At what biaxial strain in the (001) plane does the strain normal to the plane of WMoN2 (Pnnm) come to 0.64 %, within 0.10 %? This is answered by calculations with PBE, carried out in VASP 6.6.1. The data set contains runs for -1.6, -0.8, +0.8 and +1.6 %, and for no other settings.

The first setting tried is -1.6 %, and the result is 1.34 %. We know that a crystal that is stretched in a plane usually gets thinner across it. With the value so far too high, the next run is placed at +0.8 %. It gives -0.62 %. A straight line through the last two runs reaches the target at about -0.74 %. The nearest available setting is -0.8 %, which gives 0.66 %. This meets the target of 0.64 % within the tolerance. The search took three runs in total.